I go through 11 films that contain oxygen one by one, calculating the minimum direct gap with PBE+D3(BJ) in CP2K, until one is within 0.100 eV of 1.643 eV.

For each candidate the mean nearest-neighbour distance is already known from earlier calculations, as follows.

| candidate | crystal structure | film | mean nearest-neighbour distance (Å) |
|---|---|---|---|
| CeO2(111) | fluorite | 9.5 Å | 2.3473 |
| Ga2SiGeO7(010) | Cm | 8.1 Å | 1.7502 |
| In2Si2O7(110) | C2/m | 10.3 Å | 1.7333 |
| LaBiSe2O(100) | P4/nmm | 8.2 Å | 2.5409 |
| Bi2TeO2(101) | I4/mmm | 7.6 Å | 2.4022 |
| SiO2(0001) | P3_221 | 5.5 Å | 1.5791 |
| LiGaO2(110) | P4/mmm | 4.2 Å | 1.9779 |
| TeO2(001) | P4_32_12 | 9.3 Å | 1.9512 |
| AlInO3(001) | C2/m | 11.7 Å | 1.8423 |
| GeO2(0001) | P3_121 | 11.6 Å | 1.7515 |
| ZnO(10-10) | wurtzite | 5.6 Å | 1.8986 |

Among films that contain oxygen, a larger mean nearest-neighbour distance has mostly gone with a smaller minimum direct gap in earlier results, so I let the mean nearest-neighbour distance guide my choice.

Run 1 is Bi2TeO2(101), giving 1.089 eV. Since the value is too low, I pick LiGaO2(110), whose mean nearest-neighbour distance is smaller at 1.9779 Å. Result: 1.596 eV. This is the crystal I was looking for, and the search ends after two runs.